Which of the crystals of space group P6/mmm has the wanted linear thermal expansion coefficient at 300 K

Which of 11 crystals of space group P6/mmm comes to a linear thermal expansion coefficient at 300 K of 9.64 ×10⁻⁶/K, within 0.30 ×10⁻⁶/K, is found by calculating the candidates one after another with PBEsol in VASP. Previous calculations have established the bulk modulus of every candidate. These values are collected in the following table.

```
candidate  bulk modulus (GPa)
Hf3TaB8                   279
TaAl2                     146
SrZn5                      66
TiB2                      266
HfTa3B8                   306
Hf3TiB8                   264
YCu5                      126
CaPt5                     193
HfAl3B8                   210
YRu3B2                    242
NbB2                      303
```

Previous results for crystals of space group P6/mmm point to a pattern. Those with a higher bulk modulus tend to have a smaller linear thermal expansion coefficient at 300 K, and this pattern steers the search. We start with NbB2. Its linear thermal expansion coefficient at 300 K is 5.62 ×10⁻⁶/K. The result is below the target. Turning to a crystal with a lower bulk modulus, we pick Hf3TiB8 (264 GPa) and get 4.76 ×10⁻⁶/K. Contrary to what the bulk modulus suggested, Hf3TiB8 takes the result further from the target. The rule of thumb has its limits, and we carry on. To bring the value up toward the target, we take CaPt5, with a lower bulk modulus of 193 GPa. Its result is 7.89 ×10⁻⁶/K. Joining the last two results with a straight line points to a bulk modulus near 153 GPa. The closest remaining candidate is TaAl2, at 146 GPa, which yields 9.53 ×10⁻⁶/K. The target of 9.64 ×10⁻⁶/K has now been reached closely enough, and this crystal ends the search after four runs.